### Control of the biaxial strain in the (001) plane to set the density of GaBP2 (P-4m2)

Calculations with PBEsol (Quantum ESPRESSO) are used to find the biaxial strain in the (001) plane that brings the density of GaBP2 (P-4m2) to 3.72 g/cm³, within 0.01 g/cm³. Calculations are available only at the following settings: 0, +1, +2 and +3 %.

At 0 %, the initial calculation yields 3.82 g/cm³. The result so far is too high. Given that stretching a crystal usually lowers its density, +1 % is chosen next and yields 3.77 g/cm³. The linear estimate is +2.0 %. The nearest setting, +2 %, is calculated next and gives 3.72 g/cm³. The target of 3.72 g/cm³ is thus reached within tolerance after three runs.